Minimum direct gap of Mo2Se3S (P3m1) and the biaxial strain in the (0001) plane required for a given value

Which biaxial strain in the (0001) plane gives Mo2Se3S (P3m1) a minimum direct gap of 1.27 eV, to a tolerance of 0.02 eV? Runs with RPBE in PySCF 2.15.1 settle the question. The crystal structures had previously been relaxed with PBE+D3(BJ). The settings open to calculation are restricted to -1.5, -0.75, 0, +0.75 and +1.5 %.

Starting at 0 %, one obtains 1.19 eV. This is too low, and a single run cannot show which way to move, so a second run is made at −0.75 %. It gives 1.27 eV. With 1.27 eV at −0.75 %, the result is within tolerance, and the search ends after two runs.